Finding the pressure that gives Cu (hcp) a chosen density

Runs with PBEsol in VASP are used to find the pressure that brings the density of Cu (hcp) to 9.28 g/cm³, within 0.02 g/cm³. The choice is limited to 0, 3, 6 and 9 GPa, since runs are possible only there.

Starting at 9 GPa, the value is 9.75 g/cm³. The value so far is too high. Since pressure raises the density, the next setting is 3 GPa, which gives 9.45 g/cm³. A straight line through the last two runs reaches the target at about -0.4 GPa. The nearest available setting, 0 GPa, gives 9.29 g/cm³. This is within the tolerance, so the search ends after three runs.